Calculations with PBE in VASP are used to locate the pressure at which the density of WSnO5 (Pm) reaches 7.53 g/cm³ to within 0.05 g/cm³. Runs are limited to 0, 5, 10, 15 and 20 GPa, and no intermediate settings are available.

A first calculation is made at 10 GPa and gives 7.09 g/cm³. Physically, pressure raises the density. As the value so far is too low, the next run was made with 15 GPa, which yields 7.34 g/cm³. A linear estimate from the last two results places the target near 18.8 GPa. We therefore run at 20 GPa, the closest available setting, and obtain 7.51 g/cm³. The target value is thus reached within the tolerance, and the search ends at this point.

A summary of these runs, in the order in which they were performed, is given in the following table.

<table>
<tr><th>pressure (GPa)</th><th>density (g/cm³)</th></tr>
<tr><td>10</td><td>7.09</td></tr>
<tr><td>15</td><td>7.34</td></tr>
<tr><td>20</td><td>7.51</td></tr>
</table>